We search 10 crystals that contain silicon for one with a maximum zone-centre phonon frequency without LO shift of 1004 cm⁻¹, within 20 cm⁻¹. One candidate at a time is calculated with PBE+D3(BJ) in VASP. The following table shows each candidate with its known mean atomic mass.

<table>
<tr><th>candidate</th><th>mean atomic mass (u)</th></tr>
<tr><td>V2MoSiO10 (P-4)</td><td>28</td></tr>
<tr><td>SiPI (Ima2)</td><td>62</td></tr>
<tr><td>SiPbN2 (R3m)</td><td>66</td></tr>
<tr><td>SiSeS (P3m1)</td><td>46</td></tr>
<tr><td>SiS2 (Ibam)</td><td>31</td></tr>
<tr><td>SiPBr (Ima2)</td><td>46</td></tr>
<tr><td>HfSiS (P4/nmm)</td><td>80</td></tr>
<tr><td>HfSiSe (P4/nmm)</td><td>95</td></tr>
<tr><td>CdSiS3 (P3m1)</td><td>47</td></tr>
<tr><td>SiTe2 (Ibam)</td><td>94</td></tr>
</table>

The choice is guided by earlier results for crystals that contain silicon. In these, the crystals with a higher mean atomic mass mostly have a lower maximum zone-centre phonon frequency without LO shift.

We start with SiPBr, which gives 598 cm⁻¹.

The result is below the target. The next choice is a crystal with a lower mean atomic mass: V2MoSiO10, at 28 u. It gives 1010 cm⁻¹.

The result lies within the tolerance around the target, which makes this crystal the answer to the search.